**Films with (11-20) faces: search for a given ionisation energy**

Goal: find among 10 films with (11-20) faces a crystal whose ionisation energy is 5.37 eV, within 0.08 eV. Each candidate was calculated separately with PBE in Quantum ESPRESSO. The crystal structures had been relaxed with PBEsol before these calculations. Earlier calculations had given the band gap for every candidate, as shown in the following table.

```
candidate	crystal structure	film	band gap (eV)
Pb2TeSe(11-20)	R-3m	8.9 Å	0.9
MgZnCd2S4(11-20)	P3m1	10.0 Å	2.1
Y2SeC(11-20)	R-3m	7.4 Å	0.8
GaInN2(11-20)	–	7 Å, Ga at the surface	0.9
CdPbSeS(11-20)	R3m	6.0 Å	1.5
HfSiC2(11-20)	R3m	8.2 Å	0.8
InSb(11-20)	wurtzite	9.2 Å	1.0
ZnHgTeSe(11-20)	P3m1	8.6 Å	1.1
CaZn2Sb2(11-20)	P-3m1	8.8 Å	0.7
MgO(11-20)	P6_3/mmc	5.2 Å	3.0
```

We used a trend from earlier results for films with (11-20) faces: those with a larger band gap mostly have a higher ionisation energy.

First calculated was Pb2TeSe(11-20), with an ionisation energy of 4.71 eV.

Since the result was too low, we chose ZnHgTeSe(11-20), with a larger band gap (1.1 eV). Its result was 5.38 eV.

So this was the crystal in question, found after two runs.